The question is at which biaxial strain in the (100) plane the mean nearest-neighbour distance of SiGeSn (Imm2) comes to 2.505 Å, within 0.002 Å. It was answered by calculations with GFN1-xTB using tblite. Runs are restricted to the settings -1.6, -0.8, 0, +0.8 and +1.6 %.

The calculation at 0 %, the first of the series, gave 2.494 Å. Because stretching a crystal usually moves its atoms apart, a value that is too low indicates on which side the next setting should lie. Accordingly, +0.8 % was tried, with a result of 2.505 Å. This result is within the tolerance, so the search was concluded.